For TaSe2 (CdI2 type), the biaxial strain in the (0001) plane is varied until the in-plane stress comes to 1.405 GPa within 0.300 GPa. Runs use SIESTA 5.4.2 with optB88-vdW. Runs are possible only at -2, -1, +1 and +2 %.

A first run at -1 % yields -1.467 GPa.

The value is too low, and more stretching needs more tensile stress. The next setting is therefore +2 %, with a result of 2.788 GPa.

The linear estimate from the last two runs is about +1.0 %. The next run uses the nearest available setting, +1 %, and gives 1.420 GPa.

The tolerance is met, which completes the search after three runs.